# AlGa2InO6 (Cm): determination of the strain along [100] under uniaxial stress that yields a specified volume per atom

This section determines the strain along [100] under uniaxial stress required for AlGa2InO6 (Cm) to reach a volume per atom of 10.755 Å³ within 0.005 Å³. All runs were performed in the unnamed plane-wave code at the PBEsol level. Only the settings 0, +1.2, +2.4 and +3.6 % can be used for the runs.

An initial calculation at 0 % resulted in 10.733 Å³. It is known that stretching a crystal usually gives it more volume. Because the current value is too low, +2.4 % was chosen next, and it yielded 10.789 Å³. A linear estimate from the last two results places the target near +0.9 %. The closest available setting is +1.2 %, which gave 10.757 Å³. This is within the tolerance of the target, and the search was ended after three runs.